Aim: find the biaxial strain in the (111) plane at which YPtBi (half-Heusler) has a volume per atom of 24.275 Å³, within 0.070 Å³. The runs use PET-OMat-S in UPET. Worth bearing in mind that runs are limited to -4.5, -3, -1.5 and 0 %.

The first run, at 0 %, gives 25.591 Å³. Because stretching a crystal usually gives it more volume, and the current value is too high, -1.5 % is the setting to try next. It gives 25.114 Å³. Drawing a straight line through the last two points puts the target near -4.1 %. We run the nearest available setting, -4.5 %, and get 24.272 Å³. That is near enough to 24.275 Å³. Search finished after three runs.

All runs so far, in the order they were made:

```
strain (%),volume per atom (Å³)
0,25.591
-1.5,25.114
-4.5,24.272
```